## A target maximum zone-centre phonon frequency without LO shift among crystals of space group P2_1/c

There are 15 crystals of space group P2_1/c to choose from, and the target is a maximum zone-centre phonon frequency without LO shift of 828.3 cm⁻¹, within 10.0 cm⁻¹. Each candidate gets its own SevenNet-0 calculation in SevenNet.

Already on hand for all candidates is the mean atomic mass, given below.

| candidate | mean atomic mass (u) |
|---|---|
| TaNO | 70 |
| TaNbO4 | 56 |
| BiSbO4 | 66 |
| TiO2 | 27 |
| CdGeN2 | 53 |
| TaSN | 76 |
| LuTaO4 | 70 |
| TaPO | 76 |
| TiSe2O6 | 34 |
| Na2CuGe2O6 | 32 |
| SrLa2SnO6 | 58 |
| Mg3N2O8 | 18 |
| GeSnN2 | 55 |
| NbAlO4 | 31 |
| ScTaO4 | 48 |

Previous results offer a hint for crystals of space group P2_1/c: where the mean atomic mass is higher, the maximum zone-centre phonon frequency without LO shift is mostly lower.

1. The search starts with TaSN, which gives 631.7 cm⁻¹.
2. To bring the value up, a crystal with a lower mean atomic mass is chosen: ScTaO4, at 48 u. It gives 824.9 cm⁻¹.

This crystal fits, and the search ends here.